A crystal with the wanted band gap among crystals of space group Cm that contain phosphorus

The question is which of 14 crystals of space group Cm that contain phosphorus has a band gap of 1.26 eV, within 0.04 eV. I calculate the band gap with PBE0 in VASP, one candidate at a time. The structures come from an earlier relaxation with r2SCAN, not with the method used here.

The table below lists the mean atomic mass of each candidate, which is already known.

| candidate | mean atomic mass (u) |
|---|---|
| AlIn4As3P2 | 77.3 |
| AlGa3InAs3P2 | 63.8 |
| Al3GaIn2As3P3 | 58.2 |
| GaB3P4 | 28.3 |
| GaIn3P4 | 67.3 |
| AlGaIn3As3P2 | 72.8 |
| AlGaAsP | 50.7 |
| Al3GaP4 | 34.3 |
| Ga4In2As3P3 | 68.9 |
| Ga2In2SbAsP2 | 78.5 |
| AlGa4As3P2 | 59.3 |
| Al4In2As3P3 | 54.6 |
| AlGa2In2As3P2 | 68.3 |
| Al3GaPN3 | 28.0 |

Among crystals of space group Cm that contain phosphorus, a higher mean atomic mass mostly goes with a smaller band gap, according to earlier results. That guides which candidate I try. First comes Ga4In2As3P3. Its band gap is 1.74 eV. That is too high, so I take a crystal with a higher mean atomic mass next: AlIn4As3P2, whose mean atomic mass is 77.3 u. It gives 1.75 eV. AlIn4As3P2 goes the wrong way, contrary to the rule of thumb. The mean atomic mass alone does not decide the result. Since the result lies above the target, I pick Ga2In2SbAsP2, whose mean atomic mass is higher at 78.5 u. It gives 1.26 eV. This lies within the tolerance, so the search ends with this crystal after three runs.